## Determination of the biaxial strain in the (001) plane required for a target mean nearest-neighbour distance in Y3Si6N11 (P4bm)

The mean nearest-neighbour distance of Y3Si6N11 (P4bm) was calculated with Quantum ESPRESSO at the PBEsol level for several values of the biaxial strain in the (001) plane, until a value of 1.8154 Å was reached within 0.0005 Å. Runs can be performed only at the settings -1, -0.5, 0, +0.5 and +1 %, and no intermediate values are accessible.

A value of 1.8126 Å resulted from the initial run at 0 %.
The value obtained so far was too low. Since stretching a crystal usually moves its atoms apart, the search moved to +0.5 %, which gave 1.8154 Å.
The target of 1.8154 Å is thus met within the tolerance, and the search was concluded after two runs.